The minimum direct gap of AlGa3O6 (R3) as a function of biaxial strain in the (0001) plane

The question here: at what biaxial strain in the (0001) plane does the minimum direct gap of AlGa3O6 (R3) reach 3.181 eV, within 0.020 eV? We answer it with PBEsol calculations in the unnamed code. Only the settings -0.8, 0, +0.8 and +1.6 % can actually be computed here.

A first run at 0 % comes out at 3.504 eV.

The value is too high, and one run alone does not show the direction, so we add a run at +0.8 %. Result: 3.394 eV.

The direction was right, but we are not there yet. At +1.6 %, further on, we get 3.189 eV.

This is within the tolerance, and no further runs are needed.